# Setting the pressure to match a wanted volume per atom for H4CSN2 (Pmc2_1)

We want to find the pressure at which H4CSN2 (Pmc2_1) has a volume per atom of 9.1 Å³, give or take 0.1 Å³. The runs use rVV10 in the unnamed code. Only the following settings are available for runs: 0, 1, 2 and 4 GPa.

We start at 2 GPa and get 9.5 Å³.

Running 4 GPa next gives 8.9 Å³. This setting was chosen because the value was too high and pressure lowers the volume per atom. Neither 2 GPa nor 4 GPa gives a result within the tolerance, although the target 9.1 Å³ lies between them and no setting sits in between. We report 4 GPa as the closest, with 8.9 Å³. Drawing a straight line between the two results suggests the target would be reached near 3.3 GPa.